The aim is a volume per atom of 28.6 Å³ for Ca2PI (R-3m), within 0.1 Å³. The share of P replaced by As required is searched for with PBEsol in VASP 6.6.1. Calculations are available for 0, 33.3, 66.7 and 100 % only.

The first calculation, at 33.3 %, results in 29.0 Å³.

Too high a value is obtained, so a second run is made at 0 % to establish the direction. The result is 28.6 Å³.

With this, the tolerance is satisfied. In total, two runs were made.